Among 14 crystals of space group P3m1, the task is to find one with a minimum direct gap of 1.0 eV, within 0.1 eV. The minimum direct gap is calculated with PBE in Quantum ESPRESSO, one candidate at a time.

Previous calculations provide the formation energy for all candidates, summarised here.

```
candidate	formation energy (eV/atom)
Si5Ge	0.01
Sc2GaN3	-1.23
AlGa5As2P4	-0.27
NaCuCl2	-1.05
Zn3Cd3Se2S4	-0.67
Zn3SnO4	-1.25
Zn2Hg2SeS3	-0.42
LaLuY2O6	-3.46
LaSc2AlO6	-3.00
Cd2HgSeS2	-0.46
CuAuI2	-0.12
CaBe2CS	-0.55
MgSn2O3	-1.43
LiYSeO	-2.16
```

Earlier results for crystals of space group P3m1 show that those with a higher formation energy mostly have a smaller minimum direct gap. This guides the choice of candidates.

1. The first candidate is Zn2Hg2SeS3, and its minimum direct gap comes out at 0.1 eV.
2. The result is below the target. We therefore move to a crystal with a lower formation energy, namely Sc2GaN3 (−1.23 eV/atom), which gives 2.1 eV.
3. A linear estimate from the last two results places the target near a formation energy of −0.78 eV/atom. The closest remaining candidate is Zn3Cd3Se2S4 (−0.67 eV/atom), which gives 0.7 eV.
4. Since the value is too low, the next choice is NaCuCl2, with a lower formation energy of −1.05 eV/atom. The result is 1.0 eV.

This is the crystal the search was looking for.